The aim is to find the biaxial strain in the (001) plane at which the band gap of ZrHfO4 (P-4m2) reaches 4.09 eV, within 0.03 eV. This is determined from PBE calculations in FLEUR MaX-R8.1. The available settings are limited to 0, +1, +2 and +3 %.

The search begins at 0 %, which gives 4.27 eV.

The first run used the setting at one end of the range. Its value was too high. Only settings on one side are left, so +2 % is next. It gives 3.88 eV.

The last two runs define a straight line that meets the target at about +0.9 %. Running at the nearest available setting, +1 %, gives 4.07 eV.

The value falls inside the tolerance, which ends the search.

All runs are summarised below in order of execution.

| strain (%) | band gap (eV) |
|---|---|
| 0 | 4.27 |
| 2 | 3.88 |
| 1 | 4.07 |